## Finding the biaxial strain in the (001) plane at which LuFe2O4 (C2/m) reaches a target strain normal to the plane

Here the task is to tune the biaxial strain in the (001) plane until the strain normal to the plane of LuFe2O4 (C2/m) is -1.201 %, within 0.300 %. The runs are done with PBE in VASP. The settings you can choose from are -2, -1, +1 and +2 %, and nothing in between can be run.

At -2 %, the first calculation gives 3.038 %. So far the value is too high. Since a crystal that is stretched in a plane usually gets thinner across it, the next run uses +1 %, which gives -1.248 %. This is within the tolerance, so the search ends here.